At which thickness of a film with (100) faces does MgZnO2 (Pmn2_1) have an electron affinity of 3.28 eV? A deviation of up to 0.01 eV is accepted. The search uses HSE06@PBE calculations run in GPAW 26.7.0. The crystal structures had been relaxed with PBEsol before these calculations. Only the settings 4.9, 6.5, 8.2 and 9.8 Å are available for runs.

A first run at 4.9 Å gives 3.14 eV. Step one took the extreme setting. The value came out too low. This leaves settings on a single side. 6.5 Å is chosen next. The result is 3.25 eV.

The direction was right. The step was too short. A run at 8.2 Å follows and gives 3.28 eV. The target of 3.28 eV is met within the tolerance. The search stops here.